What we set out to find was the pressure that brought the lattice parameter a of Ta2Nb2CN3 (I4/mmm) to 4.369 Å within 0.002 Å, using PBEsol calculations in VASP. Only the settings 0, 2.5, 5, 7.5 and 10 GPa are admissible for the calculations.

We started at 0 GPa and got 4.394 Å. At this point the value was too high. We knew that pressure usually shortens the lattice parameters, so we moved to 5 GPa, which gave 4.372 Å. The direction was right, but we had not gone far enough. We continued to 7.5 GPa, which came out at 4.363 Å. We ran out of settings without a match. The neighbouring settings 5 GPa and 7.5 GPa bracketed 4.369 Å, yet both results missed the tolerance. Of the two, 5 GPa came closest, at 4.372 Å. Drawing a straight line between them put the target at roughly 5.8 GPa.